Here the search runs over crystals, not settings: 13 crystals of space group I-42d that contain selenium, each calculated in turn with PET-OMAD-S in UPET 0.3.1, until one has a transverse speed of sound of 2.20 km/s within 0.04 km/s. Here is the volume per atom of each candidate, as found in earlier calculations.

```
candidate  volume per atom (Å³)
Cd2TeSe                   31.05
Mg2TeSe                   29.55
LiGaSe2                   23.01
GaCuSe2                   21.48
TlAgSe2                   28.38
Be2TeSe                   19.36
AlCuSe2                   21.29
GaAgSe2                   24.31
LiTlSe2                   26.76
SiSe2                     25.37
InCuSe2                   24.09
AlAgSe2                   24.07
TlCuSe2                   25.09
```

We can use a trend from earlier results: in crystals of space group I-42d that contain selenium, a larger volume per atom usually comes with a lower transverse speed of sound. The first candidate is TlAgSe2, with a transverse speed of sound of 1.43 km/s. This lies below the target. A crystal with a smaller volume per atom comes next, namely LiGaSe2 (23.01 Å³), and the result is 1.97 km/s. Draw a straight line through the last two results: it reaches the target at a volume per atom of about 20.72 Å³. Among those left, AlCuSe2 with 21.29 Å³ is nearest. Its result is 2.35 km/s. From the last two results, a linear estimate gives a volume per atom of about 21.97 Å³. We take GaCuSe2, the nearest remaining crystal at 21.48 Å³, and get 2.21 km/s. So this is the crystal we wanted, found after four runs.